I looked for the strain along [001] under uniaxial stress at which the band gap of Zn7HgTe7Se (Pm) comes to 0.338 eV, within 0.010 eV, using PBE in VASP. The available settings for runs are -2, -1, 0, +1 and +2 %, and no others.

Run one, at 0 %: 0.442 eV.

Since the result is too high and a single run shows no direction, I ran +2 % next. It gives 0.336 eV.

The result is within the tolerance. The search is finished after two runs.